## The biaxial strain in the (11-20) plane that gives CaZn2P2 (P-3m1) a chosen volume per atom

The task is to find a biaxial strain in the (11-20) plane for CaZn2P2 (P-3m1). At that biaxial strain in the (11-20) plane, the volume per atom should be 18.40 Å³, within 0.04 Å³. Calculations with PBEsol in VASP 6.6.1 answer this. The settings at which a calculation may be performed are restricted to -1.5, -0.75, 0, +0.75 and +1.5 %.

The first result is 18.53 Å³. It comes from the run at 0 %. So far the result was too high. It is known that stretching a crystal usually gives it more volume. That pointed to -1.5 % as the next setting. The run gave 18.12 Å³. A linear estimate from the last two runs points to about -0.48 %. The run at -0.75 % is the nearest possible. Its value is 18.32 Å³. Result: no setting fits. The neighbours -0.75 % and 0 % straddle the target of 18.40 Å³. Both miss it by more than the tolerance. The closer value is 18.32 Å³, for -0.75 %. A straight line between the two results reaches the target at about -0.46 %.

The table below lists every run. The runs appear in the order in which they were made.

```
strain (%)  volume per atom (Å³)
0                          18.53
-1.5                       18.12
-0.75                      18.32
```